Calculations with r2SCAN in VASP are used to find the pressure at which the density of NbSi2C3 (P3m1) comes to 4.488 g/cm³, within 0.009 g/cm³. Runs are possible at 0, 3, 6 and 9 GPa, and not at any setting in between.

The search starts at 0 GPa, with a result of 4.423 g/cm³. It is known that pressure raises the density. As the value obtained so far is too low, the search moves to 3 GPa, and the result there is 4.486 g/cm³. This is close enough to the target to fall within the tolerance, and the search finishes with two runs.